I ask at which biaxial strain in its plane the minimum direct gap of PtTe2 (single layer) reaches 0.970 eV, within 0.020 eV, and answer this with optB88-vdW calculations in CP2K 2026.2. Only the settings 0, +1, +2 and +4 % could be computed, so the answer has to be chosen from among them.

A first calculation at 0 % results in 1.148 eV. I began at an extreme of the setting range and obtained a value above the target. That left settings on one side only, and I continued with +1 %, which yielded 1.064 eV.

Drawing a straight line through the two most recent results, I place the target at about +2.1 %. The calculation at +2 %, the closest setting available, yields 0.968 eV. The result agrees with 0.970 eV within the tolerance, which concluded the search. In total I made three runs.

The table below lists all runs described above, in the order in which I performed them.

```
strain (%)	minimum direct gap (eV)
0	1.148
1	1.064
2	0.968
```